The target is a strain normal to the plane of -1.32 % for TiPtGe (half-Heusler), with a tolerance of 0.20 %. The biaxial strain in the (110) plane is varied, and each setting is calculated with SCAN+rVV10 in VASP. Only the values -3, -1.5, +1.5 and +3 % can be sampled in the calculations.

The search begins at +3 %, which gives -2.63 %. The value is too low at this point. We moved to -1.5 %, since a crystal that is stretched in a plane usually gets thinner across it. The new value is 1.24 %. A straight line through the last two runs reaches the target at about +1.5 %. The nearest available setting is +1.5 %, which gives -1.32 %. The result is within the tolerance, so the search stops. In total we made three runs.